To settle which thickness of a film with (101) faces yields a density of states near the Fermi level of 0.784 states/eV per atom for Hf3Si2 (P4/mbm), within 0.001 states/eV per atom, a series of GAM calculations was run in VASP 6.6.1. All values refer to crystal structures that were relaxed beforehand with r2SCAN. Because runs can only be performed at 4.8, 6.4, 8 and 9.6 Å, the question comes down to choosing among these settings.

The first run, at 9.6 Å, gives 0.782 states/eV per atom.

The search began at the edge of the range, where the result turned out too low. That narrowed the options to settings on one side only, and the following run, with 8 Å, gives 0.784 states/eV per atom. The result sits close enough to the target to count as a hit, and the search finishes after two runs.